Calculations with revPBE+D3(BJ) in Quantum ESPRESSO 7.5 are made one candidate at a time to find which of 9 crystals of three elements has a band gap of 0.424 eV, within 0.080 eV. The crystal structures had been relaxed beforehand with PBE.

The mean atomic mass of each candidate is already known and is listed below.

| candidate | structure | mean atomic mass (u) |
|---|---|---|
| MgIn2O4 | spinel | 45 |
| AlInO3 | R-3c | 38 |
| GaAlN2 | P-4m2 | 31 |
| NaMgSb | P4/nmm | 56 |
| Al3Sb2As | P3m1 | 67 |
| CdSnO3 | R32 | 56 |
| Li6AlIn5 | P3m1 | 54 |
| Cu2Ag3Au3 | P-4m2 | 130 |
| GaAlAs2 | P-4m2 | 62 |

Among crystals of three elements, those with a higher mean atomic mass have mostly had a smaller band gap in earlier results, and the search uses this as a guide. For GaAlAs2, the first candidate, the band gap comes out as 0.947 eV. With the result too high, the search turns to a higher mean atomic mass. Al3Sb2As, with 67 u, gives 0.397 eV. The search ends here, since this crystal meets the target within the tolerance.